The aim is a crystal with a volume per atom of 19.80 Å³, within 0.30 Å³, chosen from 9 crystals that contain selenium. Candidates are calculated one by one with PBE in VASP. I already know the mean atomic mass of all candidates. Here it is:

| candidate | mean atomic mass (u) |
|---|---|
| ZnSe2 (Pnnm) | 74.4 |
| Sb2Se3 (P4/mbm) | 96.1 |
| HfTeSe5 (P3m1) | 100.1 |
| MgCd2TeSe2 (P6/mmm) | 89.1 |
| Al3SiSe4 (Cm) | 53.1 |
| PtRhSe3 (cubic perovskite) | 107.0 |
| Te2Se (Pn-3m) | 111.4 |
| Si2Bi2Se (P6mm) | 110.6 |
| TiPdSe4 (P6/mmm) | 78.4 |

For crystals that contain selenium, I know from earlier results that the volume per atom mostly rises with the mean atomic mass. Where I need a larger volume per atom, I pick a candidate whose mean atomic mass is higher.

Starting with PtRhSe3, I get 23.71 Å³.

Since the value lies above the target, I choose a crystal with a lower mean atomic mass. This is Sb2Se3 (96.1 u), which gives 24.76 Å³.

Contrary to what the rule of thumb suggests, Sb2Se3 is further from the target than before. The mean atomic mass alone does not settle the matter, so I go on. Since the value lies above the target, I choose a crystal with a lower mean atomic mass. This is TiPdSe4 (78.4 u), which gives 19.65 Å³.

That meets the target 19.80 Å³ within the tolerance, so the search ends with this crystal.